# Which biaxial strain in the (001) plane gives KSbS2 (C2/c) the wanted minimum direct gap?

For KSbS2 (C2/c), the task is to find the biaxial strain in the (001) plane at which the minimum direct gap comes to 1.70 eV, give or take 0.01 eV. The runs were done with PBE in Quantum ESPRESSO 7.5. Since the calculations can only be done at -0.75, 0, +0.75 and +1.5 %, the question really comes down to which of these settings gets closest.

I started at +1.5 %, which gives 1.76 eV. Starting at an extreme setting has a useful consequence here: the value was too high, so every remaining candidate lies on the same side. The next run used +0.75 % and returned 1.74 eV. From the last two runs, a linear estimate gives about -0.75 %. Taking the nearest available setting, -0.75 %, the result is 1.67 eV. Drawing a straight line through the last two results puts the target at roughly -0.11 %. The closest setting I could use is 0 %, and it gives 1.71 eV. Since this is within the tolerance, the search is finished, with four runs in total.